One at a time, 9 crystals that contain molybdenum are calculated with HSE06 in the unnamed code until one has a density of states near the Fermi level of 0.55 states/eV per atom, within 0.02 states/eV per atom.

The mean atomic mass of each candidate is already known and is listed below.

| candidate | structure | mean atomic mass (u) |
|---|---|---|
| Ti2Pd3MoGe3 | Amm2 | 80.98 |
| TaMoSi | P-62m | 101.66 |
| V5Mo3 | P4/mmm | 67.82 |
| Nb5Mo3 | P4/mmm | 94.05 |
| NbMoSi4 | C2/m | 50.20 |
| VMoSi2C4 | P3m1 | 31.39 |
| VMo3 | Immm | 84.70 |
| Ta5Mo3 | P4/mmm | 149.07 |
| MoO2 | P4_2/mnm | 42.65 |

For crystals that contain molybdenum, earlier results link a higher mean atomic mass with a higher density of states near the Fermi level in most cases. That trend steers the choice of candidate. The search starts with MoO2, whose density of states near the Fermi level comes out at 0.07 states/eV per atom. Below the target, so the search moves to a higher mean atomic mass. TaMoSi, with 101.66 u, gives 0.24 states/eV per atom. Too low. The next candidate should have a higher mean atomic mass, so Ta5Mo3 (149.07 u) is tried. It gives 0.84 states/eV per atom. The search ended without a match. The results so far and the rule guiding the search put the mean atomic mass of the wanted crystal between 101.66 u and 149.07 u. No untried candidate falls in that range. The closest result was that of Ta5Mo3, at 0.84 states/eV per atom.